Among 14 crystals of space group P3m1, we look for one whose Young's modulus lies within 7.0 GPa of 292.6 GPa. The calculations use VASP at the r2SCAN level, one candidate at a time. The candidates and their volume per atom, as found in earlier calculations, are as follows.

| candidate | volume per atom (Å³) |
|---|---|
| Hg4SeS3 | 27.0 |
| SiSn | 27.1 |
| MgHg2Te2Se | 32.8 |
| Mg2HgSeS2 | 24.8 |
| Si2Sn | 24.5 |
| Al2InSb3 | 31.3 |
| KMgBiH6 | 16.1 |
| MgCd2Te2Se | 32.4 |
| Si2Pb | 25.8 |
| AlGa2N3 | 11.1 |
| InAlN2 | 12.9 |
| Si2Ge | 20.9 |
| Hg4TeSe2S | 30.2 |
| MgCdO2 | 14.1 |

Among crystals of space group P3m1, a larger volume per atom has mostly gone with a lower Young's modulus in earlier results. The search uses this to decide which candidate to try.

We begin with Al2InSb3, which gives 72.4 GPa. The last result is short of the target, so the search moves to InAlN2, which has a smaller volume per atom (12.9 Å³). It returns 211.5 GPa. As the value falls short of the target, a crystal with a smaller volume per atom is chosen next. This is AlGa2N3, at 11.1 Å³, and the result is 297.2 GPa. With 297.2 GPa, AlGa2N3 is within tolerance of the target. In total, three runs were needed.